The question addressed was which of 10 crystals that contain oxygen attains a maximum zone-centre phonon frequency without LO shift of 859.7 cm⁻¹, within 20.0 cm⁻¹. The maximum zone-centre phonon frequency without LO shift was calculated successively for single candidates, using PBEsol with VASP.

From earlier calculations, the following values of mean nearest-neighbour distance are available for the candidates.

```
candidate          mean nearest-neighbour distance (Å)
CuO (zinc blende)                                1.930
NaSbO2 (C2/c)                                    2.072
Ba2SrPbO (P4/mmm)                                2.876
Sc2O3 (R3m)                                      2.044
Y2TeO2 (I4/mmm)                                  2.459
Li2NbVO6 (R-3)                                   1.906
ZnIn4CdO8 (F-43m)                                2.128
Hf2GeSnO8 (Immm)                                 1.973
HfO2 (Pnma)                                      2.127
WTeO6 (P4mm)                                     1.871
```

Since, for crystals that contain oxygen, a larger mean nearest-neighbour distance has mostly been accompanied by a lower maximum zone-centre phonon frequency without LO shift in earlier results, candidates are chosen with this in view. A first calculation for NaSbO2 gave 580.5 cm⁻¹. A result below the target was obtained, so WTeO6 was selected, having a smaller mean nearest-neighbour distance of 1.871 Å. The calculation gave 994.5 cm⁻¹. A linear estimate from the last two results indicated a mean nearest-neighbour distance of about 1.936 Å. The nearest remaining candidate, CuO (1.930 Å), yielded 330.4 cm⁻¹. Since the last result was too low, a candidate with a smaller mean nearest-neighbour distance was taken. For Li2NbVO6 (1.906 Å), 866.0 cm⁻¹ was obtained. This crystal is therefore the one that was sought, and the search is ended.